### Search over biaxial strain in the (100) plane for a chosen in-plane stress of Ti8N5 (P-4m2)

This search determined the biaxial strain in the (100) plane at which the in-plane stress of Ti8N5 (P-4m2) equalled -3.3 GPa within 0.3 GPa, using GFN1-xTB in tblite. The runs were restricted to the following settings: -1.5, -0.75, +0.75 and +1.5 %.

At -0.75 %, the starting point, the result was -1.6 GPa. The result up to this point was too high. Because more stretching needs more tensile stress, the setting was changed to -1.5 %. This gave -3.4 GPa. This was within the tolerance, and the search ended.